### Crystals that contain zinc: selection by band gap

Which of 12 crystals that contain zinc has a band gap of 1.07 eV within 0.04 eV? Candidates calculated in turn with HSE06 using PySCF. Crystal structures were relaxed with PBEsol before these calculations. Mean atomic mass of each candidate, already known:

| candidate | structure | mean atomic mass (u) |
|---|---|---|
| KZnP | P6_3/mmc | 45 |
| Zn2CdHgS4 | P3m1 | 72 |
| ScZnAlSnN4 | Pm | 39 |
| ZnCdHgTe3 | P3m1 | 127 |
| ZnCdSe2 | P6_3mc | 84 |
| KZnSb | P6_3/mmc | 75 |
| Zn2CdTe3 | P3m1 | 104 |
| ZnHgS2 | P6_3mc | 83 |
| Zn2HgTe2Se | P3m1 | 111 |
| ZnSnAs2 | I-42d | 83 |
| ZnPbSe2 | P6_3mc | 108 |
| ZnCdSe2 | P-4m2 | 84 |

The choice of candidates relies on earlier results for crystals that contain zinc, in which a higher mean atomic mass has mostly come with a smaller band gap. The first candidate, Zn2CdTe3, gives 1.66 eV. Too high, so the search moves to a higher mean atomic mass. ZnCdHgTe3, with 127 u, gives 0.94 eV. To bring the result up, Zn2HgTe2Se is calculated next, with a lower mean atomic mass of 111 u. It gives 0.18 eV. Against the heuristic: Zn2HgTe2Se is further from the target. Mean atomic mass is not all that counts. Continuing. To bring the result up, ZnPbSe2 is calculated next, with a lower mean atomic mass of 108 u. It gives 1.05 eV. That meets the target of 1.07 eV, so this crystal is the one looked for. Stopped after four runs.